We sought, among 9 films that contain oxygen, a crystal with an electron affinity of 5.915 eV to within 0.050 eV. Candidates were calculated one after another with PW91 using GPAW. The structures entering these calculations had been optimized with PBEsol.

As a starting point, the table below lists the band gap of each candidate as obtained in earlier calculations.

```
candidate      crystal structure                     film  band gap (eV)
ZnO(10-10)              wurtzite                    8.4 Å            1.1
BiVO4(110)              I4_1/amd                    5.2 Å            3.1
GeTe2O6(010)              P2_1/c                   13.8 Å            2.6
TaGaO4(110)             I4_1/amd                    9.1 Å            3.4
MgZnO2(010)                    –  11 Å, Mg at the surface            1.7
MgZr2O5(001)                Cmcm                   15.6 Å            3.6
LiTaO3(11-20)                R3c                    7.7 Å            3.0
SnO2(001)                 rutile                    8.0 Å            0.6
Ga2O3(100)                  C2/m                   11.9 Å            2.3
```

The choice of candidates was guided by earlier results for films that contain oxygen, in which a larger band gap mostly goes with a smaller electron affinity. The search started with Ga2O3(100), whose electron affinity comes out as 4.827 eV. With the value below the target, the search moved to MgZnO2(010), a crystal with a smaller band gap (1.7 eV), which gives 3.520 eV. The outcome for MgZnO2(010) does not follow the rule of thumb, suggesting that the band gap accounts for only part of the variation. Since the result is too low, SnO2(001), whose band gap is smaller at 0.6 eV, was calculated next, giving 5.884 eV. The result lies within the tolerance, and this crystal is therefore the one sought.